### Determination of the biaxial strain in the (100) plane at which ZrGeO4 (Pmn2_1) attains a target density

The aim was to find the biaxial strain in the (100) plane for which the density of ZrGeO4 (Pmn2_1) equals 5.785 g/cm³ to within 0.010 g/cm³. To this end, rigid-ion Morse calculations were run with LAMMPS 22 Jul 2025. Calculations can be performed only at the following settings: -1.5, 0, +1.5 and +3 %.

Initially, +3 % was used, and 5.492 g/cm³ was obtained. So far the result is too low. It is known that stretching a crystal usually lowers its density. Accordingly, 0 % is chosen as the next setting, and 5.691 g/cm³ is obtained. A straight line through the last two runs reaches the target at about −1.4 %. The nearest available setting, −1.5 %, was used next and gave 5.789 g/cm³. The target of 5.785 g/cm³ is thus met within the tolerance, and the search is ended after three runs.